A target surface energy among films with (0001) faces

We screen 17 films with (0001) faces for a surface energy of 1.067 J/m², with a tolerance of 0.030 J/m². Each calculation uses PBE in VASP 6.6.1 and treats a single candidate. For each candidate, the mean nearest-neighbour distance is known from previous calculations. These values are shown below.

| candidate | crystal structure | film | mean nearest-neighbour distance (Å) |
|---|---|---|---|
| AlGaO3(0001) | R-3 | 4.5 Å | 1.8249 |
| Ti2O3(0001) | R-3c | 4.7 Å | 1.8825 |
| CoCu2(0001) | P-3m1 | 19.0 Å | 2.5201 |
| Pb(0001) | hcp | 8.9 Å | 3.5151 |
| Rb3Bi(0001) | P6_3/mmc | 5.8 Å | 3.8718 |
| In(0001) | P6_3/mmc | 19.4 Å | 3.3421 |
| WSn2(0001) | P6_222 | 5.0 Å | 2.7722 |
| Rh2S3(0001) | R-3c | 10.6 Å | 2.2950 |
| SrCd2As2(0001) | P-3m1 | 7.3 Å | 2.7929 |
| SnO2(0001) | P3_221 | 10.6 Å | 1.9611 |
| MgSnO3(0001) | R-3 | 4.8 Å | 1.9518 |
| Tl(0001) | hcp | 8.3 Å | 3.4808 |
| Li2AgP(0001) | P6_3/mmc | 7.7 Å | 2.5194 |
| Ag3As(0001) | P6_3/mmc | 7.2 Å | 2.9234 |
| Ag(0001) | hcp | 4.8 Å | 2.9391 |
| Li5Sn2(0001) | R-3m | 6.6 Å | 2.7169 |
| GaCu3(0001) | P6_3/mmc | 6.4 Å | 2.6155 |

Among films with (0001) faces, those with a larger mean nearest-neighbour distance mostly have a lower surface energy, according to earlier results. The search uses this trend.

Our first candidate, CoCu2(0001), yields 1.415 J/m². The result is too high. We therefore pick a crystal with a larger mean nearest-neighbour distance: Ag(0001), at 2.9391 Å. It gives 0.728 J/m². A linear estimate from the last two results suggests a mean nearest-neighbour distance near 2.7323 Å. The closest remaining candidate is Li5Sn2(0001), with 2.7169 Å. Its result is 0.671 J/m². Contrary to the trend, Li5Sn2(0001) takes us further from the target. This shows that the mean nearest-neighbour distance does not decide everything. We continue. Since the value is below the target, we try GaCu3(0001), with a smaller mean nearest-neighbour distance of 2.6155 Å. This gives 1.070 J/m². With this result inside the tolerance, the search identifies this crystal and stops.